The aim of this search is a formation energy of −1.29 eV/atom within 0.04 eV/atom among 12 crystals that contain tungsten. The formation energy of each candidate was calculated individually with PET-OMat-S in UPET. Each candidate's mean nearest-neighbour distance was already available from earlier calculations. I list them here.

| candidate | structure | mean nearest-neighbour distance (Å) |
|---|---|---|
| ZrHfTi2W8 | P3m1 | 2.79 |
| NbW8 | I4/mmm | 2.75 |
| Al10WMo | P321 | 2.76 |
| TiWSiC | R3m | 2.25 |
| TaW14Mo | I-42m | 2.61 |
| WS3 | ReO3 type | 2.34 |
| NiW2 | fluorite | 2.50 |
| TaNbW2 | P4mm | 2.79 |
| TiWCS | P-6m2 | 2.25 |
| TaW3 | P4/mmm | 2.77 |
| Hf3W3CN5 | P3m1 | 2.19 |
| ZrTi2WN4 | P2/m | 2.15 |

In earlier results for crystals that contain tungsten, the ones whose mean nearest-neighbour distance is larger mostly have a formation energy that is higher. This trend, which I apply only within crystals that contain tungsten, guided the choice.

1. The formation energy of Hf3W3CN5, the first candidate, is −0.80 eV/atom.
2. Since the result exceeds the target, the next candidate has a smaller mean nearest-neighbour distance. I took ZrTi2WN4 (2.15 Å) and obtained −1.31 eV/atom.

That is within the tolerance of the target, and I stopped the search at this crystal.